Runs at different values of the biaxial strain in the (001) plane were performed with optB86b-vdW in VASP in order to bring the volume per atom of B2AsN (P-4m2) to 9.93 Å³, within 0.03 Å³. Runs can be carried out at -2, -1, 0, +1 and +2 % and at no other settings.

The first calculation, at 0 %, gives 9.64 Å³. It is known that stretching a crystal usually gives it more volume. With the value so far too low, +1 % was therefore calculated next, giving 9.78 Å³. Assuming a linear dependence between the last two points, the target would be reached at about +2.1 %. At +2 %, the nearest setting available, 9.93 Å³ is obtained. This is within the tolerance of the target, 9.93 Å³, and the search was ended after three runs.